### Search for a target effective electron mass among crystals of space group Amm2

We search 11 crystals of space group Amm2 for an effective electron mass of 0.66 mₑ, within 0.02 mₑ, calculating one candidate at a time with HSE06 in VASP. Values of the band gap for all candidates were available from earlier calculations and are collected below.

| candidate | band gap (eV) |
|---|---|
| Li8GeSnO8 | 5.1 |
| Al3InP4 | 2.1 |
| Al3BP4 | 1.7 |
| Li8SnPbO8 | 3.6 |
| ZnCd3TeSe2S | 0.9 |
| AlIn3O4 | 2.3 |
| HfCd2Cu4SnS8 | 1.7 |
| B8SbAsP6 | 1.7 |
| Li8TiSnO8 | 5.3 |
| Al3InO4 | 3.1 |
| Zn4AlGaAg2Se8 | 2.0 |

Earlier results for crystals of space group Amm2 show that those with a larger band gap mostly have a larger effective electron mass. This trend guides the choice of candidates. For the first candidate, Al3InP4, the effective electron mass comes out as 0.32 mₑ. The value is too low, so we turn to Li8SnPbO8, whose band gap is larger at 3.6 eV. Its result is 0.58 mₑ. The result falls short of the target. The next candidate therefore has a larger band gap: Li8GeSnO8 (5.1 eV), which gives 0.59 mₑ. Below the target, the search moves to a larger band gap and takes Li8TiSnO8 (5.3 eV). This gives 0.72 mₑ. After four runs, the search was closed without finding the sought crystal. The results indicate that a match requires band gap from 5.1 eV to 5.3 eV. None of the candidates not yet computed lies within these bounds. The best result was 0.72 mₑ, obtained for Li8TiSnO8.